Which pressure puts the lattice parameter a of Ge3SnTe4 (Pmmm) at 4.2382 Å, allowing 0.0020 Å either way? Runs with r2SCAN in VASP provide the answer. Runs were possible at a fixed set of values, namely 0, 0.5, 1 and 2 GPa.

At 0.5 GPa, the first calculation yields 4.2727 Å.

So far the value is too high. Physics tells us that pressure usually shortens the lattice parameters. That points the search toward 2 GPa. The run there gives 4.2369 Å.

That counts as a match for 4.2382 Å. The search stops after two runs.

By interpolation, the value would hit 4.2382 Å exactly at roughly 1.946 GPa.